Task: find the thickness of a film with (11-20) faces at which the density of states near the Fermi level of VWN2 (P-6m2) reaches 0.9 states/eV per atom, within 0.1 states/eV per atom. Each trial is a PBE calculation in VASP. Runs can only be set up at the following settings: 4.2, 5.7, 7.1 and 8.5 Å.

The first run, at 7.1 Å, gives 0.5 states/eV per atom.

With the result below the target and only one run done, the direction is unclear. A run at 8.5 Å gives 0.4 states/eV per atom.

That moved away from the target. Turning to the other side, a run at 5.7 Å gives 0.7 states/eV per atom.

Since the last step did not go far enough, we continue to 4.2 Å and get 1.0 states/eV per atom.

With this, the result is within the tolerance and we stop after four runs.